# Finding the share of In replaced by Ga at which ScInN2 (P3m1) reaches a set transverse speed of sound

Using PBE in the unnamed plane-wave code, I search for the share of In replaced by Ga that gives ScInN2 (P3m1) a transverse speed of sound of 3.253 km/s, with a tolerance of 0.030 km/s. The available settings are 0, 33.3, 66.7 and 100 %. I cannot run the calculation at any other value.

Starting at 100 %, I get 3.620 km/s. Because the first run, at the end of the range, gave a value that was too high, I could only move in one direction. I chose 33.3 % and obtained 3.244 km/s. This result is close enough to the target of 3.253 km/s, and I end the search after two runs. By interpolation between runs, the setting for exactly 3.253 km/s is about 34.9 %.